## Biaxial strain in the (0001) plane and the strain normal to the plane of SiC (P3m1)

For SiC (P3m1), we look for the biaxial strain in the (0001) plane at which the strain normal to the plane equals 0.291 % within a tolerance of 0.030 %. The answer is found by running PBE calculations in VASP at several settings. Runs can be carried out at -1.5, -0.75, +0.75 and +1.5 % and at no other settings.

At +0.75 %, the starting point, the calculation yields -0.139 %.

The value so far was too low, and since a crystal that is stretched in a plane usually gets thinner across it, the search moved to -1.5 %, which gave 0.294 %.

With this the search was complete, since the result is within the tolerance.